Adjusting the biaxial strain in the (100) plane to set the density of CaC2 (I4/mmm)

We sought the biaxial strain in the (100) plane at which the density of CaC2 (I4/mmm) reaches 2.137 g/cm³, within 0.004 g/cm³, using r2SCAN calculations in VASP. Runs can be carried out only at 0, +0.8, +1.6 and +2.4 %, with no intermediate settings.

The first run, at 0 %, gives 2.216 g/cm³.

It is known that stretching a crystal usually lowers its density. As the value reached so far is too high, the search moves to the side this points to, where +0.8 % gives 2.189 g/cm³.

From a straight line through the last two points, the target should lie at roughly +2.34 %. The run at +2.4 %, the nearest setting available, yields 2.136 g/cm³.

Since this is within the tolerance, the search is complete after three runs.